The task is to determine the biaxial strain in the (100) plane that brings the volume per atom of NbO2 (C2/m) to 13.38 Å³, allowing a deviation of 0.02 Å³. Each run is an r2SCAN calculation in VASP 6.6.1. Consider only -1.2, 0, +1.2 and +2.4 %, since runs at any other setting are not possible here.

We begin at +2.4 % and obtain 13.84 Å³. The current result is too high. It is known that stretching a crystal usually gives it more volume. The search therefore moves to 0 %, which gives 13.53 Å³. A linear estimate based on the last two runs gives about -1.2 %. At -1.2 %, the nearest available setting, the result is 13.37 Å³. This lies within the tolerance, and the search ends.